We look for the strain along [001] under uniaxial stress at which Ti5MoN6 (C2/m) has a mean nearest-neighbour distance of 2.0738 Å. A deviation of up to 0.0007 Å is accepted. Each run is a PBEsol calculation with VASP 6.6.1. Runs can be done at -3.6, -2.4, -1.2 and 0 % and nowhere else. Any answer has to come from one of these settings.

Run 1 is at -1.2 % and gives 2.0827 Å.

So far the result is too high. From physics, stretching a crystal usually moves its atoms apart. The next setting is chosen on the side this points to. -2.4 % gives 2.0780 Å.

Drawing a straight line through the last two results gives about -3.5 %. The next run is at -3.6 %, the nearest option. The result is 2.0734 Å.

That is close enough to 2.0738 Å. We stop after three runs.